Matching a target formation energy within a set of crystals of 5 elements

We search 11 crystals of 5 elements for one with a formation energy of -0.420 eV/atom within 0.100 eV/atom, calculating formation energy with r2SCAN in the unnamed code for one candidate at a time.

Previously calculated volumes per atom for all candidates are as follows.

```
candidate       structure  volume per atom (Å³)
ScNbSiGeO8          I-4m2                10.810
Al2GaCd3Bi3Te3         Cm                33.594
LaScAlGaO6             R3                10.852
AlGaIn2AsP3            P1                23.583
Ti6WMoC2N2             C2                12.768
Sr2Ti2Sb2OF2       I4/mmm                19.661
SrCaZrSnO6          F-43m                13.608
ScAlGaBiO6             R3                10.859
Y2ScCuAg2O6            C2                15.173
Al2GaInBAs5           R3m                22.136
Ga6In6Sb9As2P          P1                30.050
```

Previous results for crystals of 5 elements establish a tendency for the formation energy to be higher where the volume per atom is larger. The search makes use of this. Starting with ScNbSiGeO8, the formation energy is -2.826 eV/atom. The last value lies below the target. Moving to a larger volume per atom, AlGaIn2AsP3 (23.583 Å³) is calculated, and -0.468 eV/atom is obtained. As this result lies within tolerance of the target value, this crystal is the one sought.